The aim here is to find the biaxial strain in the (010) plane at which the mean nearest-neighbour distance of SnSiO4 (Cmmm) reaches 1.8248 Å, to within 0.0020 Å. This was done with calculations using rigid-ion Morse in LAMMPS 22 Jul 2025. Only a fixed set of settings was available for the calculations, namely -1.2, 0, +1.2 and +2.4 %, so the answer has to be one of these.

A first run was made at 0 %, and the result is 1.8423 Å. It is known that stretching a crystal usually moves its atoms apart. As the result up to this point was too high, this pointed towards −1.2 %, which gave 1.8241 Å. This is within the tolerance, so the search ended here. If the runs are interpolated, a value of exactly 1.8248 Å would occur at roughly −1.15 %.